The task is to find the biaxial strain in the (0001) plane at which Ga4TeSe2S (P3m1) has a volume per atom of 25.6 Å³, within 0.1 Å³. The runs use RPBE+D3 in GPAW 26.7.0. Only the following settings are available: -3.6, -2.4, -1.2 and 0 %.

The first run is at 0 %. It gives 26.1 Å³. Because stretching a crystal usually gives it more volume and the current value is too high, the next setting to try is −2.4 %. This yields 25.3 Å³.

Draw a straight line through the last two results. It meets the target at roughly −1.5 %. Next run: −1.2 %, giving 25.7 Å³. The target was 25.6 Å³. This result is within the tolerance, so the search ends.

The table lists all runs described above, in the order they were made.

```json
[
  {"strain (%)": 0, "volume per atom (Å³)": 26.1},
  {"strain (%)": -2.4, "volume per atom (Å³)": 25.3},
  {"strain (%)": -1.2, "volume per atom (Å³)": 25.7}
]
```